Which of 11 crystals of three elements has a minimum direct gap of 5.816 eV, within 0.200 eV? To find out, we calculate the minimum direct gap with HSE06 in PySCF 2.15.1, one candidate at a time. The structures themselves come from an earlier relaxation with PBE, not from the method used for the properties. We do not need to calculate the mean atomic mass, because it is already known for all candidates, and the table lists it.

| candidate | mean atomic mass (u) |
|---|---|
| SnPbTe2 (R-3m) | 145.28 |
| PbTiO3 (Amm2) | 60.61 |
| Al2SbAs (P3m1) | 62.66 |
| LiNbO3 (P4mm) | 29.57 |
| SnPbO3 (P4mm) | 74.78 |
| TiSiO4 (F-43m) | 23.32 |
| SrZrO3 (cubic perovskite) | 45.37 |
| Zn2TeSe (P-4m2) | 84.33 |
| Rb2PdCl4 (P4/mmm) | 59.88 |
| GaInN2 (P3m1) | 53.14 |
| LiBC (P6_3/mmc) | 9.92 |

Our choice was guided by earlier results for crystals of three elements, which show that those with a higher mean atomic mass mostly have a smaller minimum direct gap.

1. Our first choice is Rb2PdCl4, with a calculated minimum direct gap of 3.112 eV.
2. That is too low. The next candidate should have a lower mean atomic mass, so we choose TiSiO4, with 23.32 u, and obtain 5.756 eV.

That matches the target of 5.816 eV, and so this crystal is the one sought. The search took two runs in total.